**Crystals of space group I-42m: selection of a crystal with a given elastic constant C11**

A crystal with an elastic constant C11 of 38.66 GPa, within a tolerance of 6.00 GPa, is sought among 11 crystals of space group I-42m. Calculations are performed one crystal at a time, with PET-OMat-S in UPET.

Earlier calculations provide the mean nearest-neighbour distance for every candidate, as shown below.

```
candidate   mean nearest-neighbour distance (Å)
Zn2InCuS4                                2.3540
NbCu3Se4                                 2.4316
Mg2GaCuSe4                               2.4927
AlCd2AgS4                                2.3895
MgCu2SiS4                                2.2365
Ga2InCuTe4                               2.7031
Ga2TlCuTe4                               2.7205
Li3NbO4                                  1.9288
Al2GaAsN4                                1.9595
Re3P                                     2.4217
HfCoCu2Se4                               2.4367
```

The choice of candidates is guided by earlier results for crystals of space group I-42m, in which a larger mean nearest-neighbour distance mostly goes with a lower elastic constant C11.

A first calculation for NbCu3Se4 gave an elastic constant C11 of 77.58 GPa. As the last result is too high, Mg2GaCuSe4, with a larger mean nearest-neighbour distance (2.4927 Å), was calculated next and gave 68.96 GPa. A straight line through the last two results put the target at a mean nearest-neighbour distance of about 2.7075 Å. Of the remaining candidates, Ga2InCuTe4 came nearest (2.7031 Å) and gave 42.42 GPa. This is within the tolerance of the target, so this crystal is the one sought, and the search was ended after three runs.